# BaF2 (fluorite): finding the strain along [110] under uniaxial stress that gives a chosen minimum direct gap

Which strain along [110] under uniaxial stress puts the minimum direct gap of BaF2 (fluorite) at 7.293 eV, within 0.002 eV? Calculations with MS2 in GPAW 26.7.0 settle it. Geometries come from an earlier relaxation with PBEsol. Runs are only available at -1.5, 0, +1.5 and +3 %.

First run at 0 %, result 7.289 eV. That is too low, and one run doesn't tell which way to go, so I tried −1.5 %: 7.300 eV. There is no setting that hits 7.293 eV. It falls between the results of the adjacent settings −1.5 % and 0 %, both outside the tolerance. Closest: 0 %, with 7.289 eV. By linear interpolation the target corresponds to about −0.5 %.